At which biaxial strain in the (0001) plane does the elastic constant C11 of ScGaN2 (P3m1) come to 245 GPa, within 2 GPa? Calculations with PBEsol in Quantum ESPRESSO answer this. You may choose from -2, -1, 0, +1 and +2 %, and no other settings are possible.

The search begins at +1 %, which gives 252 GPa.

At this point the result is too high, but one run cannot show the direction. A second run at -1 % yields 269 GPa.

A straight line through the last two runs reaches the target at about +1.8 %. The nearest available setting is +2 %, which gives 244 GPa.

The target of 245 GPa is now met within the tolerance, and the search is complete.